For AlCu2Ag (F-43m), we search for the pressure that gives a lattice parameter a of 6.0047 Å within 0.0050 Å. The calculations use PBE in VASP. Calculations are possible at 0, 1.5, 3 and 6 GPa and at no intermediate or further settings.

At 0 GPa, the first run yields 6.0933 Å.

So far the result is too high, and pressure usually shortens the lattice parameters. The search therefore continues with 3 GPa and obtains 6.0446 Å.

A linear estimate from the last two runs places the target near 5.5 GPa. We run at 6 GPa, the closest setting available, and obtain 6.0015 Å.

This lies within the tolerance of the target, so the search ends.